Question: which of 13 crystals of four elements has a formation energy of -1.226 eV/atom, within 0.080 eV/atom? We calculate the formation energy with PBEsol in VASP, one candidate at a time. Earlier calculations give the volume per atom for each candidate, as follows.

| candidate | structure | volume per atom (Å³) |
|---|---|---|
| Ba2LaRuO6 | C2/m | 15.3 |
| Sr2CaRuO6 | I4/m | 13.4 |
| TiNbWN3 | Pm | 10.0 |
| K2PbBrF6 | Fm-3m | 21.8 |
| GaIn4Sb4P | Imm2 | 31.3 |
| ScAl2In3N6 | P31m | 13.5 |
| BaInAuAs2 | P3m1 | 27.1 |
| MgCu5Se3S3 | P3m1 | 19.2 |
| La6In8ICl | I4/m | 27.7 |
| Ca2Mg4Te3S3 | C2/m | 23.6 |
| Zn3Sn2Te4Se | Cm | 28.9 |
| AlAgHg2Te4 | I-42m | 32.2 |
| Hf2SiGeS2 | P-4m2 | 16.5 |

Among crystals of four elements, a larger volume per atom has mostly gone with a higher formation energy in earlier results, so the search uses that.

The first run, for Zn3Sn2Te4Se, gives -0.223 eV/atom.

Since that is too high, we pick a crystal with a smaller volume per atom, namely MgCu5Se3S3 at 19.2 Å³. It gives -0.326 eV/atom.

The result is above the target, so we move to a smaller volume per atom. TiNbWN3 has 10.0 Å³ and gives -1.277 eV/atom.

TiNbWN3: -1.277 eV/atom, on target. In total, three runs.